### Matching a wanted net spin moment per atom within a set of films that contain cobalt

We looked for a crystal with a net spin moment per atom of 0.8 μB, within 0.1 μB, among 11 films that contain cobalt. Each candidate was calculated in turn with PBE in GPAW.

For each candidate, the density of states near the Fermi level was available from previous calculations, as the table shows.

| candidate | crystal structure | film | DOS within 0.2 eV of the Fermi level (states/eV per atom) |
|---|---|---|---|
| Fe3Co(010) | Cmmm | 6.0 Å | 0.92 |
| FeCoNi2(110) | Pmm2 | 6.1 Å | 1.08 |
| Co3Ir(0001) | P6_3/mmc | 4.1 Å | 1.01 |
| CoNiSi2(110) | Pmm2 | 6.6 Å | 0.65 |
| Co4Ir(001) | C2/m | 16.1 Å | 1.37 |
| Co3Ge2(11-20) | P-6m2 | 7.9 Å | 1.07 |
| FeCoB2(010) | Amm2 | 4.3 Å | 0.89 |
| CoCuAuPt(110) | Pmm2 | 4.4 Å | 0.94 |
| Nb2CoW2Mo(010) | – | 9 Å, Co at the surface | 1.03 |
| Al2CoCu(110) | P4/mmm | 8.2 Å | 0.49 |
| CaCo2As2(101) | I4/mmm | 11.2 Å | 0.71 |

Previous results had indicated that, among films that contain cobalt, a higher density of states near the Fermi level usually meant a larger net spin moment per atom, and candidates were chosen with this in view.

Starting with Co3Ir(0001), the calculation gave 1.5 μB.

Too high a value led to CaCo2As2(101), whose density of states near the Fermi level of 0.71 states/eV per atom was lower. The calculation gave 0.1 μB.

A straight line through the two most recent results met the target at a density of states near the Fermi level of about 0.86 states/eV per atom. Since FeCoB2(010) came nearest with 0.89 states/eV per atom, it was taken next and gave 0.5 μB.

As the value was below the target, CoCuAuPt(110) was calculated next, having a higher density of states near the Fermi level, 0.94 states/eV per atom. It gave 0.6 μB.

The search ended without a match. Taken together with the rule that had guided it, the results indicated that the desired crystal would have its density of states near the Fermi level between 0.94 states/eV per atom and 1.01 states/eV per atom, yet none of the candidates still untried fell within that range. The nearest value obtained was that of CoCuAuPt(110), at 0.6 μB.